Calculations with PET-OMAD-S in UPET are used to determine the pressure at which the change in volume per atom of FeB4 (Pnnm) equals -1.0 %, within 0.1 %. Only a limited set of settings is available for the calculations, namely 2.5, 5, 7.5 and 10 GPa.

The first run, at 5 GPa, gives -1.9 %.

A value below the target is obtained, and a second point is needed to see the trend. At 7.5 GPa, the result is -2.8 %.

A straight line through the last two runs reaches the target at about 2.5 GPa. The nearest available setting is 2.5 GPa, which gives -1.0 %.

The result agrees with the target within the tolerance, so the search is stopped after three runs.